**Finding the biaxial strain in the (001) plane that sets the density of Ge3Sn (P2_1/m)**

For Ge3Sn (P2_1/m), the density should be 5.43 g/cm³, within 0.01 g/cm³. Which biaxial strain in the (001) plane gives this? PET-OMAD-S calculations in UPET are used to find out. The available settings are -0.8, 0, +0.8 and +1.6 %, and no others.

We begin at -0.8 % and get 5.50 g/cm³. The current value is too high. Physics tells us that stretching a crystal usually lowers its density. This points to +0.8 %, which gives 5.39 g/cm³. A linear estimate from the last two runs gives about +0.22 %. The closest setting we can use is 0 %. The result is 5.45 g/cm³. No available setting hits 5.43 g/cm³. It lies between the results for 0 % and +0.8 %, and both are outside the tolerance. The best is 0 %, with 5.45 g/cm³. A straight line between the two results gives about +0.27 %.

The table below lists all runs in the order in which they were made.

| strain (%) | density (g/cm³) |
|---|---|
| -0.8 | 5.50 |
| 0.8 | 5.39 |
| 0 | 5.45 |